We have 10 crystals that contain hafnium. We want one whose formation energy is -3.1727 eV/atom, give or take 0.0400 eV/atom. Candidates are calculated one by one with PBE in GPAW.

From earlier calculations we have the mean nearest-neighbour distance of all candidates. The table lists them.

| candidate | structure | mean nearest-neighbour distance (Å) |
|---|---|---|
| HfTiO4 | P4/nbm | 1.9321 |
| Hf4SeS7 | R3m | 2.5707 |
| HfTiSi2Ge2 | F222 | 2.6444 |
| HfC | P6_3/mmc | 2.2284 |
| HfTa2CrN4 | P3m1 | 1.9795 |
| HfVCo2Si2 | Pmc2_1 | 2.3887 |
| HfTiMoN3 | Pm | 2.1174 |
| Zr3Hf2Se10 | C2/m | 2.6881 |
| HfGaHg | P-6m2 | 2.8027 |
| Zr2HfTiSi4 | Pm | 2.5758 |

Earlier results for crystals that contain hafnium show a pattern. Those with a larger mean nearest-neighbour distance mostly have a higher formation energy. This guides our choice.

Start with HfTiMoN3. The calculated formation energy is -1.2004 eV/atom. This is above the target. Next comes HfTiO4, whose mean nearest-neighbour distance is smaller: 1.9321 Å. It gives -3.1965 eV/atom. That matches -3.1727 eV/atom. The search ends after two runs.